Calculations with LDA in GPAW are used to find the number of layers at which the minimum direct gap of AuBr (P4_2/ncm) comes to 1.60 eV, within 0.02 eV. All geometries had first been relaxed with r2SCAN+D3(BJ), a different method from the one used here. The available runs cover 1, 2, 3 and 4 layers and nothing in between.

The first run, at 3 layers, gives 1.49 eV.

The value is below the target. One point gives no direction, so we try 2 layers next and get 1.60 eV. This result falls inside the tolerance, and the search stops here.